We're searching for the share of S replaced by Te that gives SnS (Pnma) a volume per atom of 24.35 Å³, plus or minus 0.40 Å³, by running rev-vdW-DF2 in VASP at several settings. We can only run the calculation at a fixed set of settings, namely 0, 12.5, 62.5, 75 and 100 %.

We start at 75 % and get 30.62 Å³. That's too high, but one run doesn't tell us which way to go, so we try 100 % next. It gives 32.18 Å³.

Since the step went the wrong way, the next run goes to the other side, at 12.5 %, and gives 25.92 Å³. The last step helped but didn't get us there, so we push on to 0 %, which gives 24.60 Å³. So the result falls within the tolerance, and the search is finished after four runs.